At what pressure does the lattice parameter a of AlGa3O6 (Cm) come to 12.471 Å, within 0.010 Å? This is settled by calculations with GFN1-xTB in tblite. No settings other than 0, 2, 4 and 8 GPa were accessible to the calculations.

The first run, at 0 GPa, gives 12.604 Å. The result is too high, and because pressure usually shortens the lattice parameters, the search moves to 2 GPa, where the value is 12.539 Å. By a linear estimate from the last two runs, the target lies at about 4.1 GPa. The nearest setting, 4 GPa, yields 12.477 Å. The search thus ends after three runs, the target of 12.471 Å being met within the tolerance.